One of 11 films that contain selenium is to be found whose ionisation energy is 5.38 eV, to within 0.03 eV. PBEsol calculations in VASP 6.6.1 treat one candidate at a time.

From earlier calculations, the candidates have the following mean nearest-neighbour distances:

```
candidate         crystal structure    film  mean nearest-neighbour distance (Å)
MgBeSe2(11-20)                 P3m1  11.6 Å                               2.2868
Sn2Sb2Te4Se(010)                 Cm   6.1 Å                               2.7972
BaTiAg2Se4(001)                I222   8.4 Å                               2.5490
MgZn3CdSe5(100)                Imm2   8.2 Å                               2.4391
Mg3ZnSe4(11-20)                R-3m   7.6 Å                               2.5135
Cd5TeSe2S2(100)               I-4m2   6.5 Å                               2.5630
TeSe(100)                        C2  16.7 Å                               2.5997
MgHgTeSe(11-20)                 R3m   4.4 Å                               2.5894
RuSe2(001)                     Pa-3   9.0 Å                               2.3883
InSe(001)                      Pnnm   8.3 Å                               2.6539
CdHgSeS(11-20)                  R3m   8.5 Å                               2.5108
```

Guide: among films that contain selenium, earlier results link a larger mean nearest-neighbour distance with a lower ionisation energy in most cases.

The first candidate is CdHgSeS(11-20). Its ionisation energy comes out as 5.63 eV. Since the value is too high, the next candidate has a larger mean nearest-neighbour distance: MgHgTeSe(11-20), with 2.5894 Å. Result: 5.61 eV. The value exceeds the target, so the choice moves to a larger mean nearest-neighbour distance. InSe(001) (2.6539 Å) gives 5.38 eV. With this result the target 5.38 eV is met, and this crystal is the answer.